Using VASP with PBEsol, several runs were made to find the biaxial strain in the (0001) plane at which Ni4CuAuSn2 (R-3m) has a volume per atom of 14.1 Å³, allowing a difference of 0.1 Å³. Only a fixed set of settings is available for the runs, namely 0, +1.5, +3 and +4.5 %.

At +1.5 %, the first calculation gives 13.8 Å³.

The current result is too low. From physics it is known that stretching a crystal usually gives it more volume. Following this, the next run used +4.5 % and gave 14.4 Å³.

Following a straight line through the last two points, the target should be reached at about +3.0 %. At +3 %, the closest setting available, the result is 14.1 Å³.

With this value inside the tolerance, the search is finished.

The following table gathers every run from this section, listed in the order they were made.

| strain (%) | volume per atom (Å³) |
|---|---|
| 1.5 | 13.8 |
| 4.5 | 14.4 |
| 3 | 14.1 |